Determination of the strain along the line at right angles to a shortest lattice vector under uniaxial stress yielding a specified ionisation energy for InS (single layer)

Calculations with PBEsol in the unnamed plane-wave code were used to find the strain along the line at right angles to a shortest lattice vector under uniaxial stress at which InS (single layer) attains an ionisation energy of 6.361 eV, within 0.005 eV. Only the values 0, +0.8, +1.6 and +3.2 % can be sampled in the calculations.

The first run, at 0 %, gave 6.408 eV. With the first run placed at the end of the range and its value found to be too high, the settings on one side were excluded. The calculation at +0.8 % followed and gave 6.384 eV.

A linear estimate from the last two runs places the target near +1.57 %. The run was made at +1.6 %, the closest setting available, and gave 6.358 eV. This result is within the tolerance, so the search was concluded.